## ZrSi2GeO8 (P3): finding the pressure that gives a chosen mean nearest-neighbour distance

The task is to find the pressure that gives ZrSi2GeO8 (P3) a mean nearest-neighbour distance of 1.6507 Å, to within 0.0009 Å. The mean nearest-neighbour distance is calculated with MACE-MPA-0 in MACE. The available runs are limited to 0, 2, 4 and 8 GPa.

The first run, at 0 GPa, gives 1.6689 Å.

At this stage the value is too high. Because pressure usually brings the atoms closer together, the search moves to 2 GPa. The result is 1.6649 Å.

A straight line through the last two runs reaches the target at about 9.1 GPa. The nearest available setting is 8 GPa, and it gives 1.6509 Å.

This value is close enough to the target of 1.6507 Å. No further run is needed.

The following table gathers the runs just described. Their order is the order of execution.

| pressure (GPa) | mean nearest-neighbour distance (Å) |
|---|---|
| 0 | 1.6689 |
| 2 | 1.6649 |
| 8 | 1.6509 |